# Adjusting pressure to reach a set mean nearest-neighbour distance for InCuBr4 (C2/m)

This report covers a search for the pressure that gives InCuBr4 (C2/m) a mean nearest-neighbour distance of 2.655 Å within 0.002 Å, based on PBE+D3(BJ) calculations in VASP 6.6.1. The search is confined to 0, 0.5, 1, 1.5 and 2 GPa, since runs are possible at these settings only.

A first run at 2 GPa gives a value of 2.638 Å. The result so far is too low, and pressure usually brings the atoms closer together. On that basis the search continues with 1 GPa, which returns 2.650 Å. Fitting a straight line to the last two results puts the target near 0.58 GPa. A run at 0.5 GPa, the nearest available setting, yields 2.658 Å. The search stops here without a result inside the tolerance. The target, 2.655 Å, falls between the values from the neighbouring settings 0.5 GPa and 1 GPa. Setting 0.5 GPa gives the closest value, 2.658 Å. By linear interpolation, the target would be reached at about 0.69 GPa.